Finding a crystal of the right work function among films with (010) faces that contain silicon

Which of the 12 films with (010) faces that contain silicon has a work function of 4.09 eV, within 0.03 eV? We calculate the work function of one candidate after another with PBEsol in VASP. For reference, the table lists the mean nearest-neighbour distance of each candidate, taken from earlier calculations.

| candidate | crystal structure | film | mean nearest-neighbour distance (Å) |
|---|---|---|---|
| HfTiSi4(010) | Amm2 | 5.4 Å | 2.506 |
| TaWSi(010) | – | 9 Å, Ta at the surface | 2.534 |
| NiPdSi2(010) | Pmmn | 8.2 Å | 2.347 |
| ZrWSi2(010) | Pmc2_1 | 14.9 Å | 2.514 |
| PtSi(010) | Pnma | 5.4 Å | 2.377 |
| TiPdSi2(010) | Pmc2_1 | 9.5 Å | 2.415 |
| NbW2MoSi8(010) | Cmmm | 7.9 Å | 2.524 |
| PtIrSi2(010) | P2_1/m | 3.5 Å | 2.350 |
| TaWMo2Si8(010) | Cmm2 | 11.8 Å | 2.543 |
| Ni2Si(010) | Pnma | 5.6 Å | 2.286 |
| Ni2SiGe(010) | Pmn2_1 | 5.2 Å | 2.319 |
| HfMoSi(010) | Pnma | 5.2 Å | 2.566 |

To decide which candidate to try, we rely on earlier results for films with (010) faces that contain silicon, in which those with a larger mean nearest-neighbour distance mostly have a smaller work function. The first candidate is NbW2MoSi8(010), whose work function comes out at 4.44 eV. Since the result is above the target, we turn to a crystal with a larger mean nearest-neighbour distance, namely HfMoSi(010) (2.566 Å). It gives 4.09 eV. We have therefore found the crystal in question and can stop here.